At which pressure does the lattice parameter b of Ba2SrTi3O9 (Cmmm) reach 16.347 Å, within 0.020 Å? I answer this with r2SCAN calculations in VASP. Runs are available at 0, 5, 10 and 20 GPa and at no other setting.

I start at 10 GPa and get 16.563 Å. The value so far is too high. Since pressure usually shortens the lattice parameters, I know which side to search on, and I try 20 GPa next. It gives 16.340 Å. This meets the target of 16.347 Å within the tolerance, and the search stops.